Tuning the electron affinity of Zn2TeSe (P3m1) through the thickness of a film with (11-20) faces

Using VASP with PBEsol, we search for the thickness of a film with (11-20) faces at which the electron affinity of Zn2TeSe (P3m1) equals 3.74 eV to within 0.03 eV. Keep in mind that runs are possible at 4.1, 6.2, 8.3 and 10.3 Å and at no other settings.

A first run at 6.2 Å gives a value of 3.53 eV. Since the result is too low and one run does not show which way to move, a second run follows at 8.3 Å. It yields 3.58 eV. The direction was right, but the target is not yet reached. Going on to 10.3 Å, we obtain 3.72 eV. This value is close enough to the target, so the search is finished.